## A target formation energy among crystals that contain aluminium

The aim is to find, among 11 crystals that contain aluminium, one with a formation energy of -0.4609 eV/atom, within 0.1000 eV/atom. Candidates are calculated one after another with MACE-MPA-0 in MACE. For each candidate, the mean nearest-neighbour distance is already known from previous calculations. The table lists these values.

<table>
<tr><th>candidate</th><th>mean nearest-neighbour distance (Å)</th></tr>
<tr><td>CdAl2O4 (Pnma)</td><td>1.8457</td></tr>
<tr><td>AlCoCuRu (P4mm)</td><td>2.5075</td></tr>
<tr><td>AlGaIn2N4 (P-42m)</td><td>1.9902</td></tr>
<tr><td>Al2CoPt (P3m1)</td><td>2.5109</td></tr>
<tr><td>Al2Cd3O6 (R3m)</td><td>2.0404</td></tr>
<tr><td>La3AlO6 (P3m1)</td><td>2.2578</td></tr>
<tr><td>Lu2AlGaS5O (Cm)</td><td>2.3056</td></tr>
<tr><td>Al4Ga3P7 (R3m)</td><td>2.3791</td></tr>
<tr><td>Ca3LaTaAl3O12 (Amm2)</td><td>2.0131</td></tr>
<tr><td>AlSb3As2P2 (Pm)</td><td>2.5591</td></tr>
<tr><td>LaSc2AlO6 (Pmn2_1)</td><td>1.9595</td></tr>
</table>

The search relies on a trend seen in earlier results for crystals that contain aluminium. Those with a larger mean nearest-neighbour distance mostly have a higher formation energy.

The search starts with AlSb3As2P2, which gives -0.0010 eV/atom. The result is above the target. A crystal with a smaller mean nearest-neighbour distance is next, AlCoCuRu at 2.5075 Å, and it gives -0.0927 eV/atom. By a linear estimate from the last two results, the target lies near a mean nearest-neighbour distance of 2.3003 Å. The closest candidate left is Lu2AlGaS5O (2.3056 Å). It gives -1.5975 eV/atom. That is too low, so the next candidate has a larger mean nearest-neighbour distance: Al4Ga3P7, with 2.3791 Å. It gives -0.5433 eV/atom. This crystal meets the target, which ends the search after four runs.